We search 11 crystals of three elements for a minimum direct gap of 1.09 eV within 0.10 eV, calculating each candidate separately with LDA in Quantum ESPRESSO. We take the crystal structures from relaxations carried out with PBEsol.

Below, we list the mean atomic mass that is already known for each candidate.

```
candidate,structure,mean atomic mass (u)
Ga3In2P5,R3m,59.4
BPO4,P1,17.6
GaInO3,C2/m,46.5
HfSiC2,P6_3mc,57.6
TaSbO5,I4mm,54.7
Cd3PbSe4,R3m,107.5
HfSiC2,P3m1,57.6
K4BeP2,R-3m,32.5
Sc3AlN4,P-43m,27.2
Mg4CdS5,R3m,37.0
TiSiO4,P6_3mc,23.3
```

Among crystals of three elements, a higher mean atomic mass mostly goes with a smaller minimum direct gap, according to earlier results. The search uses this to pick candidates. The search begins with Mg4CdS5, which gives 2.13 eV. The result exceeds the target. We pick TaSbO5, with a higher mean atomic mass of 54.7 u, and obtain 1.98 eV. To bring the value down, the next candidate is Ga3In2P5, with a higher mean atomic mass of 59.4 u. It gives 0.66 eV. Since the value is too low, we move to a lower mean atomic mass and calculate HfSiC2 (P6_3mc) (57.6 u), which yields 1.05 eV. With this result inside the tolerance, the search is complete.